Nb3AsP2 (C2): finding the right biaxial strain in the (100) plane for a target density

Task: tune the biaxial strain in the (100) plane until Nb3AsP2 (C2) has a density of 7.008 g/cm³, within 0.010 g/cm³. All runs are PBEsol in the unnamed code. The available settings are limited to 0, +0.8, +1.6 and +2.4 %, and the answer must be sought among these.

Run 1 at 0 % gives 7.154 g/cm³. With the value too high and knowing that stretching a crystal usually lowers its density, we step over to +0.8 %. That run gives 7.077 g/cm³. Going by a linear estimate, about +1.52 %. The nearest setting is +1.6 %, giving 7.002 g/cm³. That matches 7.008 g/cm³ within the tolerance. Search finished.

To keep track, the runs just described are listed here in the order they were made.

<table>
<tr><th>strain (%)</th><th>density (g/cm³)</th></tr>
<tr><td>0</td><td>7.154</td></tr>
<tr><td>0.8</td><td>7.077</td></tr>
<tr><td>1.6</td><td>7.002</td></tr>
</table>